A target band gap among crystals of space group P2_1/c

Which of these 13 crystals of space group P2_1/c has a band gap of 2.84 eV, within 0.20 eV? We calculate the band gap one candidate at a time with HSE06@PBE in GPAW. The crystal structures were relaxed beforehand with PBE, a different method from the one used here.

We already have the mean atomic mass of each candidate, shown below.

<table>
<tr><th>candidate</th><th>mean atomic mass (u)</th></tr>
<tr><td>HfO2</td><td>70.2</td></tr>
<tr><td>SiPSe3</td><td>59.2</td></tr>
<tr><td>BaBeS4</td><td>45.8</td></tr>
<tr><td>HfSe2</td><td>112.1</td></tr>
<tr><td>SnPSe3</td><td>77.3</td></tr>
<tr><td>SnPS3</td><td>49.2</td></tr>
<tr><td>Y2ZrHgO6</td><td>56.6</td></tr>
<tr><td>LuTaO4</td><td>70.0</td></tr>
<tr><td>HfS2</td><td>80.9</td></tr>
<tr><td>CaBeS4</td><td>29.6</td></tr>
<tr><td>SnPO3</td><td>39.5</td></tr>
<tr><td>SnPTe3</td><td>106.5</td></tr>
<tr><td>BaGa2As2</td><td>85.3</td></tr>
</table>

Among crystals of space group P2_1/c, a higher mean atomic mass has mostly gone with a smaller band gap in earlier results. That guides which candidate we try.

First up is SnPS3, which gives 2.47 eV. Too low. We move to a lower mean atomic mass and take BaBeS4, with 45.8 u, which gives 1.65 eV. That run for BaBeS4 moved away from the target. Mean atomic mass does not settle it by itself, and we carry on. Since that is too low, we choose CaBeS4, with a lower mean atomic mass of 29.6 u, and obtain 2.85 eV. This is the crystal we were after, found after three runs.